Tuning the strain normal to the plane of Na3BN2 (P2_1/c) by varying the biaxial strain in the (100) plane

For Na3BN2 (P2_1/c), a strain normal to the plane of 0.54 % is wanted, with a tolerance of 0.10 %. The biaxial strain in the (100) plane is changed from run to run, and the strain normal to the plane is calculated each time with PBEsol in VASP 6.6.1. Runs are restricted to a fixed set of settings, namely -1.6, -0.8, +0.8 and +1.6 %.

At −1.6 %, the first run gives 1.17 %. A value that is too high has been obtained. As a crystal that is stretched in a plane usually gets thinner across it, the next run is made at +0.8 %. This run yields −0.62 %. From the last two runs, a straight line gives about −0.76 % for the target. The closest available setting, −0.8 %, is chosen, and 0.60 % is found. This is within the tolerance, so the search is complete.